**Mean nearest-neighbour distance of Ga3AsP2 (P3m1) as a function of biaxial strain in the (0001) plane**

The aim is to find the biaxial strain in the (0001) plane at which Ga3AsP2 (P3m1) has a mean nearest-neighbour distance of 2.3669 Å to within 0.0010 Å. Each run is a PBEsol calculation in VASP. Runs are restricted to -1.6, -0.8, 0, +0.8 and +1.6 %, with no intermediate settings possible.

Starting from -1.6 % gives 2.3549 Å. Because stretching a crystal usually moves its atoms apart, a value that is too low points to -0.8 % as the next setting. That run gives 2.3622 Å. The last two runs, joined by a straight line, point to about -0.28 %. At 0 %, the nearest setting available, the result is 2.3674 Å. That matches the target of 2.3669 Å within the tolerance, and the search stops here.